Matching a target effective hole mass within crystals of four elements

The task is to find, among 14 crystals of four elements, one with an effective hole mass of 1.35 mₑ to within 0.09 mₑ. I run LDA in SIESTA for one candidate after another.

For each candidate, the band gap from earlier calculations is:

```
candidate    structure  band gap (eV)
Zn4TeSe2S           Cm            1.1
ScAl6GaN8           P1            4.0
Zn4Te2SeS         Amm2            1.1
YZn3As2P         P-6m2            0.7
Mg2CdPbF8       I4/mmm            3.8
AlSiPS            P3m1            0.6
Mg2Zn3Cd3O8       P3m1            0.3
Mg2Cd4SeS5        P3m1            1.1
Nb3AlGa2N8          Pm            0.4
ScAlGa2O6           Cm            3.4
Mo4TeSe4S3          Pm            0.6
AlGaCu2Te4         I-4            0.8
Hf2ZnGeO6           R3            2.3
NaAl2AgSe4         I-4            1.8
```

For crystals of four elements, earlier results link a larger band gap to a larger effective hole mass in most cases. I pick candidates with this in mind. I start with ScAl6GaN8, which gives 2.00 mₑ. The result is above the target. Next is ScAlGa2O6, with a smaller band gap of 3.4 eV, which gives 5.02 mₑ. The rule of thumb fails for ScAlGa2O6: its result is further from the target. So the band gap does not settle it, and I keep searching. Since the result lies above the target, I choose a candidate with a smaller band gap. It is Mg2Zn3Cd3O8 (0.3 eV), and the result is 0.68 mₑ. A straight line through the last two results puts the target at a band gap of about 0.8 eV. Of the candidates left, AlGaCu2Te4 comes nearest, with 0.8 eV, and it gives 0.18 mₑ. The result for AlGaCu2Te4 moved away from the target, against the rule of thumb, so the band gap is not all that counts. I continue the search. To bring the value up, NaAl2AgSe4 is taken next, with a larger band gap of 1.8 eV. It gives 1.31 mₑ. This crystal meets the target, and I end the search.